At which pressure does the change in volume per atom of MgSe (wurtzite) come to -5.1 %, within a tolerance of 0.3 %? Calculations with LDA, carried out in Quantum ESPRESSO 7.5, are used to answer this. Runs were possible at 1.5, 3, 4.5 and 6 GPa only, and the discussion below is confined to these settings.

The first calculation, at 1.5 GPa, gives -2.7 %. An extreme setting was chosen for the first run, and the result exceeds the target. Consequently the search is confined to one side of the range. The next run, at 4.5 GPa, returns -7.3 %. Drawing a straight line through the two most recent results, the target would be met at approximately 3.1 GPa. The calculation is therefore made at 3 GPa, the nearest available setting, and gives -5.1 %. The result agrees with the target of -5.1 % to within the tolerance, so no further runs are required.

In summary, the complete sequence of runs is set out in the following table.

| pressure (GPa) | change in volume (%) |
|---|---|
| 1.5 | -2.7 |
| 4.5 | -7.3 |
| 3 | -5.1 |